## The maximum zone-centre phonon frequency without LO shift of crystals that contain platinum and the choice of a candidate

Which of 12 crystals that contain platinum has a maximum zone-centre phonon frequency without LO shift of 556 cm⁻¹, within 7 cm⁻¹? The maximum zone-centre phonon frequency without LO shift is calculated with PBE in VASP for one candidate at a time.

For each candidate the mean nearest-neighbour distance is already known from earlier work of this kind and appears in the table that follows.

| candidate | mean nearest-neighbour distance (Å) |
|---|---|
| InAuPdPt (Pmm2) | 2.849 |
| Pt4Ru (I4/mmm) | 2.734 |
| PtS2 (Fd-3m) | 2.401 |
| Ti3Pt3SiGe2 (I-4m2) | 2.571 |
| Fe2PdPt (P4/mmm) | 2.690 |
| CuPtSn2 (P-3m1) | 2.706 |
| Pd2Pt (I4/mmm) | 2.788 |
| Ca2ZnPt (Amm2) | 2.823 |
| LiMg2Pt (Heusler) | 2.782 |
| PtW (Pmma) | 2.762 |
| Rb2PtF6 (P-3m1) | 2.216 |
| CoNiPtRu (Pmmm) | 2.597 |

The choice of candidates rests on earlier results for crystals that contain platinum: in these, a larger mean nearest-neighbour distance usually comes with a lower maximum zone-centre phonon frequency without LO shift.

The calculation for the first candidate, PtS2, yields 340 cm⁻¹. This is too low, so a crystal with a smaller mean nearest-neighbour distance comes next: Rb2PtF6, with a mean nearest-neighbour distance of 2.216 Å. It gives 553 cm⁻¹. The result agrees with 556 cm⁻¹ within the tolerance, which identifies this crystal as the one sought.